The question was which of 11 crystals that contain indium had a minimum direct gap of 1.72 eV, within 0.10 eV. The minimum direct gap was calculated with LDA in SIESTA 5.4.2, one candidate at a time.

Values of the mean nearest-neighbour distance, known for each candidate from earlier work, are given in the table below.

```
candidate          mean nearest-neighbour distance (Å)
Al2In4Sb3P3 (Cm)                                2.5523
In2BSbAs2 (Imm2)                                2.3026
Sr2InPO6 (Fm-3m)                                1.9581
GaIn2Se3 (P1)                                   2.5137
Y2GaInO6 (P-6m2)                                2.0486
InAgS2 (I-42d)                                  2.4745
GaInCdO4 (R3m)                                  2.0258
Sc3Zn2InO8 (R-3m)                               2.0243
InAlN2 (I-42d)                                  1.9505
AlInCu2O4 (C2/m)                                1.8680
AlInP2 (P-4m2)                                  2.4124
```

Among crystals that contain indium, a larger mean nearest-neighbour distance had mostly gone with a smaller minimum direct gap in earlier results. The choice of candidates followed this trend. Starting with Sc3Zn2InO8, the calculation gave 3.09 eV. This was too high, so a crystal with a larger mean nearest-neighbour distance was taken next: AlInP2, whose mean nearest-neighbour distance was 2.4124 Å. It gave 1.69 eV. This crystal was therefore the one sought, and the search ended after two runs.